Among 11 crystals of space group R3m, which one has a mean nearest-neighbour distance of 2.42 Å (within 0.02 Å)? We compute candidates singly with PET-OMAD-S+D3(BJ) in UPET.

The table below lists the known mean atomic mass of each candidate.

| candidate | mean atomic mass (u) |
|---|---|
| In2AsP | 83.88 |
| BaTiO3 | 46.64 |
| AlB3SbAs3 | 50.74 |
| GaAlSb2 | 85.06 |
| BiSb3Se6 | 104.81 |
| Al2Ga3P5 | 41.80 |
| AlB3Sb3As | 62.45 |
| Al2AsP | 39.96 |
| Ga2AsP | 61.34 |
| Zn5Te2Se2S | 77.21 |
| TiSi3C4 | 22.52 |

Among crystals of space group R3m, a higher mean atomic mass mostly goes with a larger mean nearest-neighbour distance, according to earlier results. This guides our choice of candidates. In2AsP comes first. Its mean nearest-neighbour distance is 2.54 Å. The result exceeds the target. Next comes AlB3Sb3As, whose mean atomic mass is lower at 62.45 u, and it yields 2.22 Å. A straight line through the last two results places the target at a mean atomic mass of about 75.84 u. Among the remaining candidates, Zn5Te2Se2S comes nearest, with 77.21 u, and gives 2.42 Å. The result satisfies the target 2.42 Å, so the search ends here. It takes three runs.